## Matching a desired band gap within a set of crystals that contain zinc

Our question is which of 13 crystals that contain zinc has a band gap equal to 1.318 eV, within a tolerance of 0.100 eV. We answer it by calculating one candidate at a time, with r2SCAN in VASP 6.6.1.

For each candidate, the mean nearest-neighbour distance is known from earlier calculations and is shown below.

```
candidate    structure  mean nearest-neighbour distance (Å)
LaZnSbO         P4/nmm                                 2.56
Zn6Te4SeS         C222                                 2.52
Zn6P3I2Br         P31m                                 2.39
Mg5ZnO6           C2/m                                 2.10
ZnAg2PbS4        I-42m                                 2.42
MgZn              Amm2                                 2.84
MgZn3Sb2S       P4/mmm                                 2.66
ScZn2PN4           I-4                                 1.81
TiZnO3          I4/mcm                                 1.98
ZnSnAsP     I2_12_12_1                                 2.44
SrZn2N2           P2/m                                 2.09
HfZn3           I4/mmm                                 2.73
Zn2Ru4GeSn      P4/mmm                                 2.62
```

It helps to know a trend seen in earlier results for crystals that contain zinc: a larger mean nearest-neighbour distance usually comes with a smaller band gap. We rely on this trend when picking candidates. For the first run we choose ScZn2PN4, and obtain 2.571 eV. The result exceeds the target. Following the rule of thumb, we move to a larger mean nearest-neighbour distance and calculate SrZn2N2, whose mean nearest-neighbour distance is 2.09 Å. The result is 0.000 eV. From a straight line through the last two results we estimate a mean nearest-neighbour distance of about 1.95 Å. The best match among the remaining crystals is TiZnO3 (1.98 Å), for which we find 2.094 eV. In summary, the search closes without a result. The results so far and the guiding rule point to a mean nearest-neighbour distance between 1.98 Å and 2.09 Å, but no untried candidate lies in that range. Across three runs, the closest value was 2.094 eV, obtained for TiZnO3.